Using GPAW 26.7.0 at the PBEsol level, I search for the share of Mg replaced by Hg that brings the mean nearest-neighbour distance of MgTe (zinc blende) to 2.789 Å, with a tolerance of 0.001 Å. The settings available to me were 0, 25, 50, 75 and 100 %, and I have no results in between.

I begin at 100 %, where I find 2.820 Å. My first result, obtained at one limit of the settings, exceeded the target. With only one direction left to explore, I ran 75 % next and obtained 2.801 Å. A linear estimate from the last two points gives about 59 %. I therefore run at 50 %, the nearest available setting, and get 2.794 Å. A straight line through the last two runs reaches the target at about 32 %. The nearest available setting is 25 %, which gives 2.789 Å. This is close enough to 2.789 Å to meet the tolerance, and I stopped there.